### Worked exercise: searching crystals of space group I4/mcm for a given density

Our target is a density of 7.0 g/cm³, with a tolerance of 0.2 g/cm³. The candidates are 9 crystals of space group I4/mcm. We compute their densities one by one with r2SCAN in VASP.

The following table lists the mean atomic mass of each candidate, which is known beforehand.

```
candidate	mean atomic mass (u)
Zr2Fe	79
Ti2Ir	96
Cs3ZnBr5	96
SrPbO3	69
SrMoO3	46
Cs3MgBr5	91
K3SeO4F	31
Ta5Ge3	140
CaSnO3	41
```

For crystals of space group I4/mcm, earlier results link the mean atomic mass to the density. A higher mean atomic mass mostly comes with a higher density. The search follows this trend.

The first candidate is SrMoO3. Its density comes out as 6.1 g/cm³. That value is too low. A higher mean atomic mass should help, so we try Zr2Fe (79 u). The result is 7.1 g/cm³. This lies within the tolerance. The search therefore stops at this crystal.